## Crystals that contain titanium: search for a set Debye temperature

Calculations with PET-OMat-S in UPET were made for one candidate after another, to find among 11 crystals that contain titanium one with a Debye temperature of 674 K within 20 K. The mean nearest-neighbour distance of each candidate was known from earlier calculations and is listed in the table below.

```
candidate        structure  mean nearest-neighbour distance (Å)
Ti3Mo                Fm-3m                                2.773
TiNb3N4               Pmm2                                2.194
TiCo6Si6            P6/mmm                                2.357
HfTi2Nb2C2N3          Imm2                                2.187
TiN              rock salt                                2.127
HfTiMo2Si4              Pm                                2.521
TiTaAl9Mo             Fmm2                                2.690
TiAl2             fluorite                                2.687
Ti2Ni         antifluorite                                2.531
TiAlCoAg              Pmmm                                2.606
TiNbCu              P4/nmm                                2.708
```

In earlier results for crystals that contain titanium, those with a larger mean nearest-neighbour distance had mostly shown a lower Debye temperature. The candidates were selected on this basis.

The search started with TiTaAl9Mo, for which the result was 557 K. Since the value was below the target, the search moved to a smaller mean nearest-neighbour distance with TiAlCoAg, at 2.606 Å, which gave 355 K. The result for TiAlCoAg moved away from the target, against the rule of thumb, so the mean nearest-neighbour distance was not all that counted. The search went on. Since the value was below the target, the search moved to a smaller mean nearest-neighbour distance with TiCo6Si6, at 2.357 Å, which gave 664 K. TiCo6Si6 gave 664 K, which met the target of 674 K, and the search ended after three runs.